## Volume per atom across crystals with the spinel structure: search for a target value

This search looks through 14 crystals with the spinel structure for a volume per atom of 28.0 Å³, within 0.7 Å³. I ran PBE calculations in GPAW for one candidate after another. The candidates and their known mean atomic mass are as follows.

```
candidate  mean atomic mass (u)
In2CdSe4                     94
Zn2PbO4                      57
Na2WSe4                      78
HgAl2Se4                     81
Zn2SnO4                      45
ZnAl2Se4                     62
HfFe2O4                      51
Mn2ZnTe4                     98
Y2MgSe4                      74
In2CdS4                      67
Al2CdSe4                     69
MgCo2O4                      29
MgRh2O4                      42
Zn2GeO4                      38
```

Among crystals with the spinel structure, earlier results indicate that a higher mean atomic mass usually comes with a larger volume per atom. This tells me which candidate to try.

I started with Zn2GeO4 and obtained 10.8 Å³.

Since the value falls short of the target, I took HgAl2Se4, whose mean atomic mass is higher at 81 u. The result was 23.8 Å³.

A straight line through the last two results puts the target at a mean atomic mass of about 95 u. Of the remaining candidates, In2CdSe4 comes nearest (94 u), and it gave 27.5 Å³.

That matches the target of 28.0 Å³ within the tolerance, so this is the crystal I was after.